**Biaxial strain in its plane as a control parameter for the mean nearest-neighbour distance of HfSnSe4 (single layer)**

For HfSnSe4 (single layer), the biaxial strain in its plane is varied until the mean nearest-neighbour distance comes within 0.001 Å of 2.675 Å, with each setting calculated in GPAW at the PBEsol level. Runs are restricted to the settings -1, -0.5, 0, +0.5 and +1 %.

A first calculation at −1 % yields 2.667 Å.

The value obtained so far is too low. Since stretching a crystal usually moves its atoms apart, the next run is made with −0.5 %, which gives 2.671 Å.

The last two runs are joined by a straight line, which meets the target at roughly 0.00 %. A run at 0 %, the nearest available setting, yields 2.675 Å.

This result is accepted as within the tolerance, and the search is concluded.